This section follows a search for the pressure that brings the Drude plasma energy of ZrRu (CsCl type) to 4.90 eV, with a tolerance of 0.02 eV, based on PBE runs in VASP. Runs are available at 0, 2, 4, 6 and 8 GPa and at no other settings, which means the setting in question can only be one of these.

At 0 GPa, the first value obtained is 4.69 eV. With the first run placed at an extreme setting and its result too low, the remaining choices all lay on one side of it. The search therefore continued with 4 GPa, and the result there was 4.85 eV. From a straight line through the last two runs, the target should be reached at about 5.3 GPa. The next run is therefore made at 6 GPa, the nearest setting available, and gives 4.94 eV. No available setting met the tolerance. The target 4.90 eV lies between the results for 4 GPa and 6 GPa, which are neighbours among the settings, but neither came close enough. The nearer of the two is 6 GPa, at 4.94 eV, and a straight line between the two results reaches the target at about 5.1 GPa.